The question is at which thickness of a film with (11-20) faces the ionisation energy of MgZnSeS (P3m1) equals 6.740 eV, to within 0.020 eV. It is answered by HSE06@PBE calculations carried out in GPAW. Structural relaxation was performed separately, with PBE. Runs are available only at the following settings: 4, 8.1, 12.1 and 16.1 Å.

At 16.1 Å, the calculated value is 6.661 eV. Run 1 was made at an extreme setting, and its result was too low. The search therefore continues on one side only, with 8.1 Å. Result: 6.878 eV. Bracket: 8.1 Å to 16.1 Å. Next setting: 12.1 Å. Result: 6.732 eV. The tolerance is met. No further runs are made.